We searched for the strain along [11-20] under uniaxial stress that brought the minimum direct gap of Si5SnC6 (P3m1) to 2.436 eV, within 0.007 eV, using PBE calculations performed with CP2K. Prior to these calculations, the structures were relaxed with LDA. The grid of settings comprised -3, -1.5, 0, +1.5 and +3 % only.

The first run, at 0 %, gave 2.421 eV. A second run was needed to determine the direction, because the value was too low. At +3 % it gave 2.457 eV.

A straight line through the last two runs reached the target at about +1.3 %. The nearest available setting was +1.5 %, which gave 2.438 eV. The result met the target of 2.436 eV within the tolerance, so no further runs were made.

Each calculation reported in this section appears in the table below, in the order in which it was run.

```
strain (%)  minimum direct gap (eV)
0                             2.421
3                             2.457
1.5                           2.438
```